To find the share of Ba replaced by Sr for which the mean nearest-neighbour distance of BaTiO3 (cubic perovskite) is 2.1401 Å (within 0.0040 Å), I ran a series of r2SCAN calculations in VASP 6.6.1. Only 0, 33.3, 66.7 and 100 % can be used as settings.

Starting at 33.3 %, I obtain 2.1466 Å. Because the result is too high and a single point gives no direction, the next run was at 0 %. It yields 2.1644 Å. The last step went in the wrong direction, so I moved to the other side, to 66.7 %. It gives 2.1288 Å. The neighbouring settings 33.3 % and 66.7 % give results on either side of the target of 2.1401 Å, and no setting between them is available. Neither result lies within the tolerance. The closest is 33.3 %, with 2.1466 Å, and a straight line through both results meets the target near 45 %.